## Finding the pressure that gives HfPbSO2 (P4/mmm) a target density

At which pressure does the density of HfPbSO2 (P4/mmm) come to 9.321 g/cm³, within 0.040 g/cm³? Calculations with PBEsol in CP2K answer this. No values are stored for settings other than 0, 3, 6, 9 and 12 GPa.

At 0 GPa, the starting run gives 8.753 g/cm³. It is known that pressure raises the density. With the current value too low, the next setting is 6 GPa, and it gives 9.148 g/cm³. The last two runs, joined by a straight line, point to about 8.6 GPa. The nearest setting available is 9 GPa, and it gives 9.324 g/cm³. Since this lies within the tolerance of the target, no further runs are needed.